Searching among films with (001) faces that contain oxygen for a wanted ionisation energy

Using LDA in CP2K, we calculate the ionisation energy of 13 films with (001) faces that contain oxygen one by one until a value of 5.671 eV, within 0.100 eV, turns up. These calculations start from structures that had already been relaxed with PBEsol.

Earlier calculations give the following values of band gap for the candidates:

| candidate | crystal structure | film | band gap (eV) |
|---|---|---|---|
| SiGeN2O(001) | P2_1 | 4.8 Å | 2.552 |
| PbSO3(001) | Pnma | 13.5 Å | 3.275 |
| CaMgO4(001) | P2_1/c | 7.7 Å | 2.922 |
| SiGeO4(001) | P2_1 | 21.1 Å | 2.535 |
| YCrO3(001) | Pnma | 7.8 Å | 0.250 |
| Mg2ZnO3(001) | I4/mmm | 6.3 Å | 2.008 |
| ZrSO(001) | P2_13 | 11.4 Å | 1.821 |
| PbGeO3(001) | C2/m | 13.4 Å | 1.243 |
| ZrO2(001) | P2_1/c | 7.8 Å | 3.714 |
| BiVO4(001) | I4_1/a | 8.7 Å | 1.868 |
| TiGe2O6(001) | C2 | 17.3 Å | 3.812 |
| Sc2SnO5(001) | Cmcm | 10.4 Å | 3.205 |
| NaScSi2O6(001) | C2/c | 10.3 Å | 2.146 |

We choose candidates with one rule in mind: in earlier results for films with (001) faces that contain oxygen, those with a larger band gap mostly had a higher ionisation energy. We start with ZrO2(001). Its ionisation energy comes out as 7.530 eV. The last value is too high. A smaller band gap points to SiGeN2O(001), at 2.552 eV, which gives 6.881 eV. Drawing a straight line through the two latest results gives a band gap of about 0.386 eV. We take YCrO3(001), at 0.250 eV the closest of those left, and get 4.218 eV. Following a straight line through the last two points, we look for a band gap near 1.506 eV. That leads to PbGeO3(001) (1.243 eV), with a result of 5.720 eV. This crystal meets the target, and the search ends after four runs.